Target: a density of 7.771 g/cm³ for PtS (P4_2/mmc), within 0.200 g/cm³. Setting: share of Pt replaced by Pd. Method: MACE-MPA-0 in MACE. For this, the options are 0, 25, 50, 75 and 100 %, with nothing outside that list.

The first run, at 25 %, gives 8.883 g/cm³.

Since the result is above the target and one run cannot show the way, the next run is at 0 %. It comes out at 9.881 g/cm³.

The last two runs, joined by a straight line, suggest about 53 %. At 50 %, the nearest setting on offer, the result is 7.904 g/cm³.

Close enough to 7.771 g/cm³, so no further runs are needed.

Below is a summary of all runs, in the same order in which they were carried out.

```
share replaced (%),density (g/cm³)
25,8.883
0,9.881
50,7.904
```